Search for a target elastic constant C33 among crystals of space group P6/mmm

Which of 10 crystals of space group P6/mmm has an elastic constant C33 of 409 GPa, within 7 GPa? The elastic constant C33 is calculated with PBEsol in the unnamed plane-wave code, one candidate at a time. The following table gives each candidate with its volume per atom, taken from earlier calculations.

```
candidate  volume per atom (Å³)
ThRu3B2                   13.24
CdRe3Ge2                  17.68
TiNbB4                     8.72
ThRu3Si2                  16.09
SrPd5                     18.07
BaPd5                     18.70
CaPd5                     17.49
YPt6B2                    16.08
Nb4Cu3                    14.87
TaCu2                     13.32
```

For crystals of space group P6/mmm, earlier results indicate that the elastic constant C33 is mostly lower where the volume per atom is larger. The choice of candidates follows this.

A first calculation for SrPd5 gives 250 GPa. This lies below the target. With its smaller volume per atom of 13.24 Å³, ThRu3B2 is calculated next and gives 406 GPa. With a result inside the tolerance, this is the crystal sought, found after two runs.